At which pressure does the band gap of Ge2NF (Aem2) come to 0.33 eV, within 0.01 eV? Calculations with PBEsol in GPAW are used to answer this. Before these calculations, the crystal structures were relaxed with rev-vdW-DF2. Calculations are available only at the following settings: 0, 1.5, 3 and 4.5 GPa.

Starting at 0 GPa, the result is 0.43 eV. With the first value too high at an end of the available range, all remaining settings lie on one side of it. Next comes 3 GPa, at which the result is 0.26 eV.

A linear estimate based on the last two runs gives about 1.8 GPa. Taking the nearest available setting, 1.5 GPa, the result is 0.33 eV. As this falls within the tolerance, the search is complete.